# A chosen volume per atom for SiC (P3m1), reached by varying the pressure

The target for SiC (P3m1) is a volume per atom of 9.56 Å³, within 0.03 Å³. The setting to find is the pressure, and Tersoff calculations in LAMMPS are used for it. Calculations can be done at 0, 5, 10 and 15 GPa and at no other setting.

Run one is at 0 GPa and yields 10.09 Å³. The value so far is too high. Since pressure lowers the volume per atom, the next setting to try is 10 GPa. It gives 9.68 Å³.

The last two runs, joined by a straight line, point to about 12.9 GPa. So the next run is at 15 GPa, the nearest setting available, and it gives 9.54 Å³. This meets the target, and we stop.